Screening crystals that contain phosphorus for a set value of minimum direct gap

Among 12 crystals that contain phosphorus, one is sought whose minimum direct gap equals 1.69 eV to within 0.07 eV. Candidates are calculated one by one with HSEsol in the unnamed code. Prior to the calculations, each structure was relaxed using r2SCAN. The mean atomic mass of each candidate is already known and is listed below.

| candidate | structure | mean atomic mass (u) |
|---|---|---|
| Ga2In4As3P3 | P3m1 | 76.4 |
| Al3BAsP3 | Pmm2 | 32.4 |
| Ga3InAsP3 | Amm2 | 61.5 |
| ZnSnP2 | P-4m2 | 61.5 |
| In3As2P | P3m1 | 87.5 |
| Al3GaAsP3 | Pmm2 | 39.8 |
| LaMnPO | P4/nmm | 60.2 |
| Al3InSb2P2 | R3m | 62.7 |
| In2AsP | P3m1 | 83.9 |
| Ga4SbAsP2 | R3m | 67.2 |
| In5Sb2AsP2 | Cm | 95.4 |
| Al3InAsP3 | Pmm2 | 45.5 |

The choice is guided by earlier results for crystals that contain phosphorus. In these, a higher mean atomic mass mostly accompanies a smaller minimum direct gap. For the first candidate, In2AsP, the calculated minimum direct gap is 0.65 eV. A value below the target calls for a lower mean atomic mass. The choice is Ga3InAsP3, whose mean atomic mass is 61.5 u, and its result is 1.65 eV. This is the crystal sought. The search ends after two runs.